Which pressure gives Sn (I4_1/amd) a mean nearest-neighbour distance of 2.9758 Å, to within 0.0020 Å? Runs with LDA in SIESTA 5.4.2 settle the question. You can run the calculation only at 0, 1, 2 and 3 GPa.

Run one uses 0 GPa and returns 3.0043 Å.

The current value is too high. From physics we know that pressure usually brings the atoms closer together, so 2 GPa is the sensible next choice. It yields 2.9747 Å. This lies within the tolerance, so the search stops.